It is to be determined at which biaxial strain in the (001) plane a volume per atom of 11.435 Å³ ± 0.009 Å³ is obtained for BAsO4 (I-4). PBEsol calculations are run in SIESTA 5.4.2 for this. The runs are restricted to 0, +0.5, +1 and +1.5 %.

The search is started at 0 %, where 11.318 Å³ results. It is known that stretching a crystal usually gives it more volume. With the current value too low, the search was therefore moved to +1 %, which gave 11.436 Å³. The result lies close enough to the target, and no further runs are needed. In total, two runs were made.